Among 13 magnesium vacancies, we seek one with a defect formation energy of 2.03 eV within 0.30 eV. The calculations use PBEsol as implemented in VASP, one candidate at a time.

Known values of the outward shift of the neighbours, from earlier calculations, are listed for each candidate in the table.

| candidate | crystal structure | defect | mean outward shift of neighbours (Å) |
|---|---|---|---|
| CaMgSi | Pnma | Mg vacancy, cell of 23 atoms | 0.052 |
| Mg2ZnCdS4 | R3m | Mg vacancy (site 2 of 2), cell of 31 atoms | -0.007 |
| MgZn4O5 | R-3m | Mg vacancy, cell of 39 atoms | 0.145 |
| CaMg14Mn | Amm2 | Mg vacancy (site 6 of 7), cell of 31 atoms | -0.026 |
| Mg6SO5 | P2/m | Mg vacancy (site 2 of 4), cell of 23 atoms | 0.050 |
| Mg6SnAs | Amm2 | Mg vacancy (next to 2 As and 10 Mg), cell of 31 atoms | -0.193 |
| Li2MgSi | P-43m | Mg vacancy (next to 8 Li, 2 Mg and 4 Si), cell of 31 atoms | -0.243 |
| MgTaNbO6 | P-42_1m | Mg vacancy, cell of 35 atoms | 0.095 |
| LaMgNi4 | F-43m | Mg vacancy, cell of 23 atoms | 0.009 |
| BaMg2 | P6_3/mmc | Mg vacancy (12-fold site), cell of 35 atoms | 0.013 |
| MgAl2O4 | Imma | Mg vacancy, cell of 27 atoms | 0.075 |
| Li2Mg3Au | P-3m1 | Mg vacancy (8-fold site), cell of 35 atoms | -0.397 |
| Mg3Sb2P4 | P-43m | Mg vacancy, cell of 35 atoms | 0.399 |

In earlier results for magnesium vacancies, a larger outward shift of the neighbours usually accompanies a higher defect formation energy. Candidates are chosen with this in mind. Our first candidate, the Mg vacancy in Mg6SnAs, yields 0.20 eV. The result undershoots. A larger outward shift of the neighbours should help, so we take the Mg vacancy in CaMg14Mn (-0.026 Å). It returns 0.67 eV. Since the value is below the target, we try the Mg vacancy in CaMgSi, with a larger outward shift of the neighbours of 0.052 Å. This gives 1.95 eV. It matches 2.03 eV within the tolerance. The search ends after three runs.